To find which of 13 films with (100) faces has a minimum direct gap of 3.639 eV within 0.100 eV, candidates are calculated one at a time with PBEsol in the unnamed code. The table below lists the mean nearest-neighbour distance of every candidate, taken from earlier calculations.

| candidate | crystal structure | film | mean nearest-neighbour distance (Å) |
|---|---|---|---|
| SrCu2S2(100) | I4/mmm | 11.2 Å | 2.387 |
| Rb2SiI5Br(100) | I4mm | 15.8 Å | 2.833 |
| Mg2ZnSe2S(100) | Cmc2_1 | 18.5 Å | 2.414 |
| KLaTi2O6(100) | I-42m | 8.2 Å | 1.993 |
| SrTiO3(100) | I4/mcm | 11.0 Å | 1.985 |
| ZrGeO4(100) | C2/m | 11.2 Å | 1.860 |
| KAgSb2S4(100) | C2 | 6.8 Å | 2.516 |
| ZrO2(100) | P4_2/nmc | 7.2 Å | 2.008 |
| Sr2GaSbO6(100) | I4/m | 5.5 Å | 1.994 |
| NbAlO4(100) | P2_1 | 14.6 Å | 1.877 |
| Ga5AsP3N(100) | Imm2 | 7.5 Å | 2.221 |
| Sc4AlN5(100) | I4/m | 6.9 Å | 2.049 |
| Cd2SiSnP4(100) | I-4 | 11.5 Å | 2.351 |

For films with (100) faces, earlier results suggest that the minimum direct gap is mostly smaller where the mean nearest-neighbour distance is larger. The choice of candidates follows this trend.

The calculation for Rb2SiI5Br(100), the first candidate, gives 0.316 eV. The result is below the target. The next candidate, Sr2GaSbO6(100), has a smaller mean nearest-neighbour distance of 1.994 Å and gives 2.127 eV. That is too low, so a crystal with a smaller mean nearest-neighbour distance comes next: ZrGeO4(100), whose mean nearest-neighbour distance is 1.860 Å. It gives 3.704 eV. This crystal is the one that was looked for, so the search ends after three runs.